Determination of the strain along [100] under uniaxial stress that sets the density of GaInSb2 (P-4m2)

Question: at which strain along [100] under uniaxial stress does the density of GaInSb2 (P-4m2) reach 5.569 g/cm³, within 0.006 g/cm³? Calculations with PBEsol in VASP 6.6.1 are used to answer it. The available settings are restricted to -2.4, -1.2, 0, +1.2 and +2.4 %.

Starting point: 0 %, with a result of 5.631 g/cm³. +1.2 % is chosen next because the value so far is too high and stretching a crystal usually lowers its density. It gives 5.602 g/cm³. A straight line through the last two runs reaches the target at about +2.6 %. The nearest available setting is +2.4 %, which gives 5.572 g/cm³. This meets the target of 5.569 g/cm³ within the tolerance, and the search is complete after three runs.